Which of 14 crystals that contain oxygen has an effective electron mass of 0.439 mₑ, within 0.020 mₑ, is determined by calculating the effective electron mass for one candidate at a time with rSCAN in GPAW. Before these calculations, the structures were relaxed with PBE. The minimum direct gap of each candidate is known from earlier calculations and is listed below.

| candidate | structure | minimum direct gap (eV) |
|---|---|---|
| Si2GeO6 | C2 | 5.43 |
| Tl3SbO3 | R3m | 2.06 |
| GeSnO4 | Pmmm | 0.96 |
| Li2Al2SiGe3O12 | P1 | 4.40 |
| ZrHf3O8 | C222 | 4.80 |
| Zn2In2O5 | P6_3/mmc | 1.15 |
| ZnSiO3 | R32 | 4.06 |
| Mg2In2O5 | P6_3/mmc | 2.07 |
| HfGeO4 | P-4m2 | 1.38 |
| HfGeO4 | Pmmm | 1.47 |
| ZrGeO4 | P-4m2 | 1.38 |
| AlGaO3 | R-3 | 4.55 |
| HfGeO4 | Cmmm | 2.00 |
| TiSiO4 | Cmmm | 1.48 |

Earlier results for crystals that contain oxygen show that those with a larger minimum direct gap mostly have a larger effective electron mass. For crystals that contain oxygen, this is used to guide the choice. The effective electron mass of ZrGeO4, taken first, comes out as 0.283 mₑ. As the last value lies below the target, Mg2In2O5, with a larger minimum direct gap of 2.07 eV, follows. It yields 0.267 mₑ. The result for Mg2In2O5 moved away from the target, against the rule of thumb, so the minimum direct gap is not all that counts. The search is continued. With the result too low, ZnSiO3 is calculated next, as its minimum direct gap of 4.06 eV is larger. The value obtained is 0.320 mₑ. A larger minimum direct gap is sought because the last value is too low. The candidate ZrHf3O8 (4.80 eV) is taken and gives 0.663 mₑ. By linear estimate, the target corresponds to a minimum direct gap of about 4.32 eV. The next candidate is therefore Li2Al2SiGe3O12, whose minimum direct gap is 4.40 eV. It gives 0.452 mₑ. The target of 0.439 mₑ is met, so this is the crystal that was looked for.